# Selection by density within crystals that contain tin

The aim of this search is to find which of 11 crystals that contain tin has a density of 5.994 g/cm³, within 0.200 g/cm³. The density is calculated for one candidate at a time with r2SCAN in VASP 6.6.1.

The search can draw on the mean atomic mass, which is known for each candidate and listed below.

| candidate | structure | mean atomic mass (u) |
|---|---|---|
| KScSn2O6 | Amm2 | 41.75 |
| Cu4AuSn | C2 | 94.98 |
| NiCu2SnS4 | I-4 | 54.09 |
| CuAu2Sn3 | P6_3/mmc | 135.60 |
| HfSnO4 | Pmn2_1 | 60.20 |
| Si2GeSnC2 | Imm2 | 45.26 |
| LiAg2Sn | P4_2/mmc | 85.35 |
| Nb3SnPb2O9 | P-3m1 | 63.72 |
| BaMgSn2O6 | P4/mmm | 49.50 |
| SiSn2Pb | P-4m2 | 118.18 |
| W2GeSn3 | Cm | 132.74 |

Among crystals that contain tin, earlier results indicate that a higher mean atomic mass mostly goes with a higher density. The selection of candidates is guided accordingly.

The search started from Cu4AuSn, for which the calculated density is 11.068 g/cm³. The result lies above the target. Accordingly, KScSn2O6 was selected, whose mean atomic mass of 41.75 u is lower. Its calculation yielded 5.219 g/cm³. Joining the last two results by a straight line gives a mean atomic mass of about 48.80 u for the target. Among those left, BaMgSn2O6 (49.50 u) is nearest, and its result was 6.150 g/cm³. This crystal meets the requirement, and the search is accordingly closed.